A target mean nearest-neighbour distance among crystals that contain iron

Which of 9 crystals that contain iron has a mean nearest-neighbour distance of 2.462 Å, within 0.020 Å? The mean nearest-neighbour distance is calculated with PBE in VASP 6.6.1, one candidate at a time.

Candidates with their known mean atomic mass:

```
candidate      structure  mean atomic mass (u)
TaMnFe4            P-6m2                  76.5
FeCoW2O8              P2                  50.9
CrFeNi2             Pmmm                  56.3
V3MnFe4Co4Si4      P-43m                  48.7
Fe2CoNi           P4/mmm                  57.3
Mn4Fe3CoPt4         Pmm2                 102.2
FeRuSb2O6             R3                  49.6
Fe2N                Pbcn                  41.9
Fe2Ni               Cmcm                  56.8
```

The choice is guided by earlier results for crystals that contain iron: where the mean atomic mass is higher, the mean nearest-neighbour distance is mostly larger as well.

1. The first candidate is FeCoW2O8, with a mean nearest-neighbour distance of 1.904 Å.
2. That is too low, so the next candidate has a higher mean atomic mass: TaMnFe4, at 76.5 u. It gives 2.488 Å.
3. Since the value is too high, Fe2Ni is tried next for its lower mean atomic mass of 56.8 u. It gives 2.485 Å.
4. That is too high, so the next candidate has a lower mean atomic mass: CrFeNi2, at 56.3 u. It gives 2.475 Å.

After four runs, CrFeNi2 reaches the target with 2.475 Å.